I search 12 crystals that contain nitrogen for a shear modulus of 71.14 GPa, within 6.00 GPa. Each candidate gets its own r2SCAN calculation in VASP.

We already have the formation energy for every candidate from earlier calculations. They are:

```
candidate  structure  formation energy (eV/atom)
In4SbP2N        Pmm2                     -0.1477
Sc3GaN4         C2/m                     -1.6663
Al2PN            R3m                     -0.8305
Sc3InN         Pm-3m                     -1.2951
ScInN2        Pmc2_1                     -1.0206
PaN         wurtzite                     -1.3263
Ti3AlN4        Pm-3m                     -1.7337
ThNCl         P4/nmm                     -2.4683
Sc3InN4         C2/m                     -1.6227
Ba3N        P6_3/mcm                     -0.4785
AlIn5N6         P31m                     -0.3695
ScAlN2        P4/mmm                     -1.6502
```

Among crystals that contain nitrogen, a higher formation energy mostly goes with a lower shear modulus, according to earlier results. That guides which candidate I try.

First comes Sc3InN4. Its shear modulus is 138.91 GPa.

Since the result lies above the target, I pick Al2PN, whose formation energy is higher at -0.8305 eV/atom. It gives 68.25 GPa.

It falls within the tolerance, so this crystal is the one, found after two runs.